## Screening crystals of space group Immm for a target formation energy

In this section, 8 crystals of space group Immm were searched for one with a formation energy of -0.2921 eV/atom to within 0.0400 eV/atom. The runs were made one after another with PBE in SIESTA. The table below lists the volume per atom of the candidates, taken from earlier calculations.

| candidate | volume per atom (Å³) |
|---|---|
| Ni2Ru3Si10 | 14.583 |
| YAl6Cu6 | 14.737 |
| ScAl6Cu6 | 14.347 |
| Hf2Nb3CN4 | 11.409 |
| Zr2Nb3CN4 | 11.533 |
| Ti2Nb3CN4 | 10.513 |
| Zr3CN2 | 12.521 |
| K2ZnO2 | 18.190 |

For crystals of space group Immm, earlier work had found that the formation energy tended to be higher when the volume per atom was larger. This served as a guide in choosing candidates.

The first crystal calculated was ScAl6Cu6. Its formation energy came out at -0.3339 eV/atom. As the value was below the target, Ni2Ru3Si10 was calculated next, having a larger volume per atom, 14.583 Å³. It gave -0.2909 eV/atom. With this, the crystal in question had been found, and the search concluded.